# Finding the biaxial strain in the (001) plane that gives Ga2In4As5P (C2) a chosen density

For Ga2In4As5P (C2), which biaxial strain in the (001) plane gives a density of 5.421 g/cm³, within 0.005 g/cm³? We answer this with calculations in VASP 6.6.1, using PBEsol. Calculations can be run only at the following settings: -0.75, 0, +0.75 and +1.5 %.

We begin at 0 %, which gives 5.380 g/cm³. As things stand the result is too low. We know that stretching a crystal usually lowers its density, and this points towards −0.75 %. That setting gives 5.418 g/cm³. Since this is close enough to 5.421 g/cm³, the search ends at this point.